Crystals of four elements screened by formation energy

Which of 10 crystals of four elements had a formation energy of -2.159 eV/atom, to within 0.100 eV/atom, was determined by calculating one candidate at a time with SevenNet-0 in SevenNet 0.13.0. The candidates and their known values of mean atomic mass were as follows.

| candidate | structure | mean atomic mass (u) |
|---|---|---|
| In2NiAgPd | P3m1 | 100.5 |
| Ba2HfTiO6 | P4mm | 59.7 |
| La4InCuO8 | C2/m | 61.6 |
| ZrW2MoN4 | P2/m | 76.4 |
| Sr2NbBiO6 | Amm2 | 57.3 |
| CdNiAg3Se4 | P-43m | 90.1 |
| Zr2HfTaO8 | P-4m2 | 55.8 |
| MgZnHgTe3 | P3m1 | 112.2 |
| Co3IrSi3Ge | Pm | 65.7 |
| YTaN2F2 | P-4m2 | 56.0 |

For crystals of four elements, earlier results showed that the formation energy was mostly higher where the mean atomic mass was higher. The search made use of this.

The first candidate, ZrW2MoN4, gave a formation energy of -0.598 eV/atom.

The value lay above the target. YTaN2F2, with a lower mean atomic mass of 56.0 u, was calculated next and gave -2.189 eV/atom.

This was the crystal that had been looked for, and the search ended.